## A step-by-step screen of crystals that contain selenium for a wanted effective hole mass

In this example we have 13 crystals that contain selenium and want to find one whose effective hole mass is 0.21 mₑ, within 0.01 mₑ. The effective hole mass is calculated for one candidate at a time, using r2SCAN+D3(BJ) in VASP. The structures used here were not relaxed with the same method but had been relaxed beforehand with PBE+D3(BJ). For each candidate we also know the minimum direct gap from previous calculations. These values are collected in the following table.

```
candidate      structure  minimum direct gap (eV)
In4Se3S              R3m                     0.62
GaInSe2             P3m1                     0.76
SnSeS                 P1                     1.24
InBiTeSe2            R3m                     1.25
AlGaIn2Te2Se2         Pm                     0.64
GaInSe2            P-6m2                     0.90
Ga2TeSe             P3m1                     0.72
Sb2Se3              Pnma                     1.02
HgPbTeSe          P6_3mc                     0.74
ZnPbSeS             P3m1                     0.51
GaInSeS              R3m                     1.19
Al3Ga5Se6S2         P3m1                     1.49
Ga4Tl4Se5S3         P3m1                     0.37
```

Earlier work on crystals that contain selenium shows a trend that helps here, since a larger minimum direct gap tends to come with a larger effective hole mass. Following this trend, we can pick the next candidate more sensibly. For Al3Ga5Se6S2, the first candidate, the result is 0.44 mₑ. The result is too high. Following our rule, we turn to Sb2Se3, which has a smaller minimum direct gap of 1.02 eV, and obtain 0.43 mₑ. To bring the value down toward the target, we pick a crystal with a smaller minimum direct gap, namely In4Se3S with 0.62 eV. It yields 0.18 mₑ. A linear estimate from the last two results gives a minimum direct gap of about 0.67 eV. The closest remaining candidate is AlGaIn2Te2Se2, at 0.64 eV. The result is 0.19 mₑ. The result is too low. Following our rule, we turn to Ga2TeSe, which has a larger minimum direct gap of 0.72 eV, and obtain 0.19 mₑ. This is too low, so we next try a crystal with a larger minimum direct gap: GaInSe2 (P3m1), whose minimum direct gap is 0.76 eV. It gives 0.21 mₑ. So this is the crystal we were looking for, with a result close enough to 0.21 mₑ. The search took six runs.